# Search of crystals that contain germanium for a set value of maximum zone-centre phonon frequency without LO shift

The aim is to find which of 10 crystals that contain germanium has a maximum zone-centre phonon frequency without LO shift of 339 cm⁻¹, to within 20 cm⁻¹. The maximum zone-centre phonon frequency without LO shift is calculated with SevenNet-l3i5 in SevenNet 0.13.0, one candidate at a time.

For every candidate, the mean atomic mass is known in advance:

| candidate | structure | mean atomic mass (u) |
|---|---|---|
| CdGe2Te3 | P-3m1 | 106.74 |
| Ge6Se5S | P2/m | 71.89 |
| AlPd2Ge | C222 | 78.11 |
| CoNi3Si2Ge2 | Pm | 54.56 |
| Al2SiGeO7 | Cm | 24.24 |
| Si2GeSn3 | P3m1 | 80.82 |
| Si3Ge7 | R3m | 59.27 |
| TaGeSn2O8 | Pmm2 | 51.58 |
| Zr3Hf3AlGe | R-3 | 113.59 |
| Mn2SiGe | P2_1 | 52.65 |

The choice is guided by earlier results for crystals that contain germanium: within that group, those with a higher mean atomic mass mostly show a lower maximum zone-centre phonon frequency without LO shift.

First, CdGe2Te3 is calculated, giving a maximum zone-centre phonon frequency without LO shift of 153 cm⁻¹.

That falls short, so the next candidate is Si2GeSn3, with a lower mean atomic mass of 80.82 u. The calculation gives 335 cm⁻¹.

The crystal sought has therefore been found, after two runs.